Target: a formation energy of -0.13 eV/atom, within 0.03 eV/atom. Candidates: 11 crystals of space group P3m1 that contain tellurium. Method: LDA in CP2K, one candidate per run.

The table lists the mean atomic mass of each candidate, which is already known.

```
candidate,mean atomic mass (u)
In2TeSe,109.05
ZnCdTe2,108.25
AlBiSb2Te5,124.16
Sb6Te5Se,120.63
Cd3HgTe2Se2,118.87
Ti4Te3Se3S2,72.94
Ga2TeSe,86.50
Al2TeSe,65.13
MgZn3Te4,91.36
MgZnTe2,86.22
ScCoTeSe,77.61
```

Earlier results for crystals of space group P3m1 that contain tellurium show that a higher mean atomic mass mostly goes with a higher formation energy. This guides the choice. We start with ScCoTeSe. It gives -0.79 eV/atom. Since the value is too low, we try Sb6Te5Se. Its mean atomic mass of 120.63 u is higher. The result is -0.12 eV/atom. The tolerance is met. The search is complete after two runs.